The question for SiO2 (P6_322) is at which pressure its volume per atom reaches 16.0 Å³, within 0.2 Å³. We answer it with MACE-MPA-0 calculations in MACE. We can run the calculations at 0, 2, 4, 6 and 8 GPa and at no other settings.

We start at 0 GPa and get 16.3 Å³. So far the result is too high. We know that pressure lowers the volume per atom, so that points to 4 GPa as the next setting. It gives 14.8 Å³. The runs at 0 GPa and 4 GPa fall on either side of the target. A run at 2 GPa, between the two, gives 15.5 Å³. Bottom line: no available setting meets the tolerance. The results for neighbours 0 GPa and 2 GPa sit on either side of 16.0 Å³. The nearer one is 0 GPa, at 16.3 Å³, and a straight-line fit between the two reaches the target at about 0.8 GPa.